The search covers 10 crystals of three elements. The goal is an elastic constant C11 of 63 GPa, within 8 GPa. One by one, candidates get a PET-OMat-S calculation in UPET.

The mean nearest-neighbour distance of every candidate is already known from earlier calculations. Here they are.

| candidate | mean nearest-neighbour distance (Å) |
|---|---|
| Lu2AlAs3 (P-6m2) | 2.7938 |
| LiScTa (P6_3/mmc) | 2.7313 |
| Co3PbN (Pm-3m) | 2.1306 |
| MgZnNi2 (Heusler) | 2.5539 |
| WMoN2 (P-3m1) | 2.1877 |
| CaMgSn2 (P4/mmm) | 3.2950 |
| Al2NiRu (P4/mmm) | 2.5562 |
| SrEuGe4 (I-4m2) | 2.7562 |
| ZrTiAg (P4/nmm) | 2.8722 |
| ScIn5N6 (P31m) | 2.1541 |

Earlier results give a useful hint, at least for crystals of three elements. The mean nearest-neighbour distances and elastic constants C11 mostly move in opposite directions. So a candidate with a larger mean nearest-neighbour distance likely has a lower elastic constant C11. For WMoN2, the first candidate, the elastic constant C11 is 569 GPa. That is too high. So the next crystal should have a larger mean nearest-neighbour distance. We pick CaMgSn2, with 3.2950 Å. It gives 59 GPa. The answer is CaMgSn2. Its result, 59 GPa, meets the target after two runs.